We search 13 crystals that contain calcium for a Debye temperature of 162.04 K, within 20.00 K, and calculate the Debye temperature for one candidate at a time with PET-OMAD-S in UPET 0.3.1.

We already know the mean atomic mass of all candidates, as the following table shows.

```
candidate,structure,mean atomic mass (u)
CaWO3,cubic perovskite,54
Ca2CdCuS4,P4/mmm,48
Ca5Se4S,Immm,55
CaPd2,cubic Laves,84
CaMg2PN,P4/mmm,27
Sr3Ca3Au2Hg2,Amm2,118
Ca2AsBr,R-3m,59
CaMgCdSb2,P3m1,84
CaF2,Pnma,26
Ca2PCl,R-3m,37
CaWO4,I4_1/a,48
Ca3CdHg2,P-3m1,106
CaGeBH,P3m1,31
```

The choice follows a trend from earlier results. In crystals that contain calcium, the Debye temperature is mostly lower when the mean atomic mass is higher.

The search opens with Ca2PCl, which gives 343.53 K. Because the result is too high, we move to a higher mean atomic mass and choose CaPd2 (84 u). Its result is 289.92 K. This is above the target, so we pick a crystal with a higher mean atomic mass next: Ca3CdHg2, with a mean atomic mass of 106 u. It gives 196.53 K. The last two results suggest, by a straight line, a mean atomic mass of about 114 u for the target. Among the candidates left, Sr3Ca3Au2Hg2 (118 u) is nearest, and its result is 154.75 K. This matches 162.04 K within the tolerance, so the search ends here after four runs.